**Silicon-doped crystals screened for maximum gap near the Fermi level**

Among 13 silicon-doped crystals, the target is a maximum gap near the Fermi level of 1.03 eV to within 0.10 eV. Calculations use PBE in VASP 6.6.1 and treat one candidate at a time.

Earlier calculations give the distance to the site's neighbours of each candidate, listed below.

| candidate | crystal structure | defect | mean distance to neighbours (Å) |
|---|---|---|---|
| GaBP2 | R3m | Si-doped, +1.6% biaxial strain in the (0001) plane, cell of 28 atoms | 2.2327 |
| ScAlN2 | R-3m | Si-doped, cell of 32 atoms | 2.0132 |
| B2Te5 | I4/m | Si-doped, cell of 28 atoms | 2.5639 |
| TaInO4 | Cmmm | Si-doped, +2% biaxial strain in the (100) plane, cell of 24 atoms | 1.9317 |
| Al5GaN6 | R3 | Si-doped, cell of 48 atoms | 1.7905 |
| KBe2BO3F2 | R32 | Si-doped, cell of 36 atoms | 1.6419 |
| AlBO3 | R-3c | Si-doped, cell of 40 atoms | 1.6540 |
| B2PN | P-4m2 | Si-doped, cell of 32 atoms | 2.0212 |
| LiP5 | Pna2_1 | Si-doped, cell of 24 atoms | 2.3171 |
| GaIn3O6 | R3 | Si-doped, cell of 40 atoms | 1.8669 |
| ScAlIn2N4 | P-42m | Si-doped, cell of 32 atoms | 1.7986 |
| Al2GaSb2As | P3m1 | Si-doped, cell of 24 atoms | 2.4420 |
| Ga6AsN5 | P31m | Si-doped, cell of 36 atoms | 1.8159 |

Within silicon-doped crystals, earlier results link a larger distance to the site's neighbours to a smaller maximum gap near the Fermi level in most cases. Candidates are chosen with this in mind.

1. Candidate 1, Si-doped B2PN, yields 0.43 eV.
2. Below target, so the search moves to Si-doped GaIn3O6, with a smaller distance to the site's neighbours (1.8669 Å), and obtains 1.00 eV.

Result: Si-doped GaIn3O6, with 1.00 eV, meets the target of 1.03 eV.